# Determination of the biaxial strain in the (100) plane that sets the density of Ga2In2Sb3As (Pm)

The aim is to find the biaxial strain in the (100) plane at which Ga2In2Sb3As (Pm) has a density of 5.78 g/cm³, within 0.02 g/cm³. The density is calculated with LDA in CP2K. The settings at which a run can be performed are -3, -2, -1 and 0 %, and no intermediate values are available.

Run 1 is made at 0 %. Result: 5.75 g/cm³. So far the result is too low. It is known that stretching a crystal usually lowers its density. The next setting is therefore −1 %, and it yields 5.83 g/cm³. The target of 5.78 g/cm³ lies between the results for −1 % and 0 %, two neighbouring settings, but neither result is within the tolerance. The search ends without a match. The closest result is 5.75 g/cm³, from 0 %. A straight line between the two results reaches 5.78 g/cm³ at about −0.4 %.